The aim is a phonon-limited electron mobility at 300 K in the strained plane of 5688.5 cm²/(V s) for InN (wurtzite), within 30.0 cm²/(V s). The biaxial strain in the (0001) plane required is searched for with PBEsol in Quantum ESPRESSO 7.5. Mobilities combine HSE06 bands (VASP) with GGA electron–phonon couplings (Quantum ESPRESSO). No settings other than 0, +1.5, +3 and +4.5 % were considered in the runs.

Starting at 0 %, a value of 5180.9 cm²/(V s) is obtained. A value that is too low was obtained in the first run, which used the extreme setting. Only one side is therefore left, and +3 % is run next, giving 5686.0 cm²/(V s). The target of 5688.5 cm²/(V s) is met within the tolerance, and the search is stopped.